Target: an in-plane stress of -9.1 GPa for WMoS4 (P-6m2), within 0.8 GPa. To get there, the biaxial strain in the (0001) plane is changed and each run is calculated in MACE 0.3.16 with MACE-MPA-0+D3(BJ). We can set up runs at -2.4, -1.2, +1.2 and +2.4 % and at no other setting.

Run 1, at -1.2 %, yields -4.4 GPa. So far the value is too high. Known from physics: more stretching needs more tensile stress. Next run uses -2.4 % and gives -9.6 GPa. That is within the tolerance of the target, so the search stops here.